**Searching crystals that contain tellurium for a given density**

Among 16 crystals that contain tellurium, we are looking for one with a density of 3.968 g/cm³, within 0.200 g/cm³. We compute the density for one crystal after another, using r2SCAN+D3(BJ) in VASP. Here is the mean atomic mass of each candidate, known before the search starts.

| candidate | structure | mean atomic mass (u) |
|---|---|---|
| Bi2Te2Se | R3m | 150.43 |
| BiTeCl | P6_3mc | 124.01 |
| HfPtTeSe3 | Pm | 123.01 |
| Ga4Te3Se | P-6m2 | 92.58 |
| PtTeSe | P6_3mc | 133.88 |
| Bi5SbTe8S | Cm | 147.97 |
| GaInTe3 | Cmc2_1 | 113.47 |
| TaW3Te5Se3 | Pm | 133.95 |
| InSbTe2S | R3m | 104.77 |
| AsTe | NiAs type | 101.26 |
| MoTeSe | P-6m2 | 100.84 |
| TeH2C6S2I2 | P-1 | 39.97 |
| TaPt2Te6 | C2/m | 148.52 |
| Si2Te3S | P1 | 78.50 |
| ScSbTe2Se | R3m | 100.18 |
| Hg4Te3Se | I-42m | 158.02 |

Earlier results give a useful rule for crystals that contain tellurium: where the mean atomic mass is higher, the density is mostly higher as well. We let this guide the choice.

Starting with Bi2Te2Se, the density is 7.628 g/cm³. The result exceeds the target. The next choice, Ga4Te3Se, has a lower mean atomic mass of 92.58 u and gives 5.319 g/cm³. Too high. Si2Te3S, whose mean atomic mass is 78.50 u, is lower in mean atomic mass and gives 3.948 g/cm³. This is the one, so we stop the search here.